Goal: find the share of Al replaced by In at which the density of AlP (zinc blende) is 3.6 g/cm³, give or take 0.1 g/cm³. The calculations are done with GFN1-xTB in tblite 0.8.0. Runs can only be done at the following settings: 0, 25, 50 and 100 %.

Our first run is at 100 %, with a result of 4.5 g/cm³.

The first run already used the setting at one end of the range, and the result came out too high. That leaves only the settings on one side, so the next run uses 25 %, which gives 2.9 g/cm³.

The last two runs, joined by a straight line, point to about 58 %. So we take 50 %, the closest available setting, which gives 3.6 g/cm³.

That lands within the tolerance, so we are done after three runs.

The table below collects every run from this page, in the order they were made.

```
share replaced (%)  density (g/cm³)
100                             4.5
25                              2.9
50                              3.6
```